Adjusting share of As replaced by P to reach a set band gap for InAs (zinc blende)

For InAs (zinc blende), the share of As replaced by P that gives a band gap of 0.35 eV, within 0.04 eV, is sought here with revPBE+D3(BJ) in SIESTA 5.4.2. The accessible settings are limited to 0, 50, 75 and 100 %, and no intermediate values can be run.

At 75 %, the first run gives 0.60 eV.
Since the value is too high and a single run gives no direction, a second run follows at 100 %, giving 0.88 eV.
A straight line through the last two runs reaches the target at about 53 %. The nearest available setting is 50 %, which gives 0.33 eV.
The search is complete, since this value is within the tolerance.